This section shows how to search a set of 12 films with (010) faces for a minimum direct gap of 3.90 eV, within 0.10 eV. The minimum direct gap of each candidate is calculated in turn with PBEsol in Quantum ESPRESSO. Before we begin, it is helpful to see the mean nearest-neighbour distance of each candidate. The values in the table come from earlier calculations.

| candidate | crystal structure | film | mean nearest-neighbour distance (Å) |
|---|---|---|---|
| Si3GeO8(010) | Immm | 9.0 Å | 1.7486 |
| Al2In2BAs5(010) | Cm | 7.9 Å | 2.3285 |
| KLaC2O6(010) | C2/m | 5.0 Å | 1.5366 |
| Ti2N2O(010) | Cmc2_1 | 9.0 Å | 1.8101 |
| GaAl3N4(010) | Cm | 4.7 Å | 1.8342 |
| Hg2TeSe(010) | Pmc2_1 | 7.7 Å | 2.6738 |
| SrCa3O4(010) | C2/m | 6.9 Å | 2.2328 |
| Ba2LaSbO6(010) | C2/m | 9.1 Å | 2.1572 |
| Li2AlGaO4(010) | C2/m | 4.3 Å | 1.8669 |
| YScIn2N4(010) | Cm | 6.6 Å | 2.1384 |
| Mg3ZnO4(010) | C2/m | 6.0 Å | 1.9931 |
| LaY3O6(010) | Cm | 3.7 Å | 2.1470 |

Among films with (010) faces, a larger mean nearest-neighbour distance has mostly gone together with a smaller minimum direct gap in earlier results. This helps us decide which candidate to try next.

We begin with Ba2LaSbO6(010). Its minimum direct gap comes out as 2.06 eV. Since the value is too low, the next candidate should have a smaller mean nearest-neighbour distance. We take KLaC2O6(010) (1.5366 Å) and find 3.85 eV. This crystal meets the target within the tolerance, which concludes the search.